Among 10 crystals of space group P6/mmm that contain silicon, one with a volume per atom of 25.25 Å³, within 0.50 Å³, was sought. Each candidate was calculated in turn with PBE in VASP 6.6.1. Known values of mean atomic mass for the candidates are listed below.

```
candidate  mean atomic mass (u)
Si2BiTe2                  104.1
Si5Cl                      29.3
Si4Se3                     49.9
ZrTi2Si2                   48.6
Si3B2                      21.2
Si3Bi                      73.3
Si2TeS3                    46.7
LiSi2B3                    15.9
ScSiC3                     21.8
Al2SiO                     24.5
```

For crystals of space group P6/mmm that contain silicon, earlier results indicated that the volume per atom is mostly larger where the mean atomic mass is higher. This was used to pick candidates.

Al2SiO was taken as the first candidate. Its volume per atom was 16.78 Å³. To raise the value, a higher mean atomic mass was needed. Si4Se3, with a mean atomic mass of 49.9 u, came next and gave 20.22 Å³. Being too low, this pointed to a crystal with a higher mean atomic mass. The choice was Si3Bi, with 73.3 u, and it gave 21.62 Å³. Since the value was too low, Si2BiTe2 was calculated next, as its mean atomic mass of 104.1 u was higher. The result was 27.32 Å³. The search ended without a match. Based on the results obtained and the rule that guided the search, the wanted crystal was expected to have a mean atomic mass between 73.3 u and 104.1 u, but none of the untried candidates fell in that range. The closest result was that of Si2BiTe2, at 27.32 Å³.